Selecting from crystals that contain aluminium by effective hole mass

One candidate at a time, the effective hole mass of 11 crystals that contain aluminium is calculated with PBE+D3(BJ) in Quantum ESPRESSO until one lies within 0.030 mₑ of 0.324 mₑ. Listed below is the band gap of every candidate, as obtained in earlier calculations.

| candidate | structure | band gap (eV) |
|---|---|---|
| LiAlBr4 | Cmmm | 2.4 |
| Al8Te2Se3S3 | P3m1 | 0.4 |
| AlB5Sb3N3 | C2 | 0.5 |
| LiAlSe2 | R-3m | 1.5 |
| AlB5P3N3 | C2 | 1.2 |
| Al2Cu2Bi2S3Cl8 | P6_3/m | 1.2 |
| AlIn2B3N6 | P-6 | 2.1 |
| Al2BAsN4 | Cm | 0.7 |
| AlGaB2N4 | P-6m2 | 2.0 |
| MgAl2Se2S2 | R-3m | 2.3 |
| AlAuSe2 | Pmn2_1 | 0.3 |

For crystals that contain aluminium, earlier results point to a link: a larger band gap usually comes with a larger effective hole mass. The search uses this as a guide.

For Al2BAsN4, the first candidate, the effective hole mass comes out as 1.006 mₑ.

The value lies above the target, so the search turns to a smaller band gap and takes AlAuSe2, at 0.3 eV. This gives 0.253 mₑ.

A straight line through the last two results puts the target at a band gap of about 0.3 eV. Of those left, Al8Te2Se3S3 comes nearest (0.4 eV), and it gives 0.312 mₑ.

Its value matches the target of 0.324 mₑ within the tolerance, so the search ends here.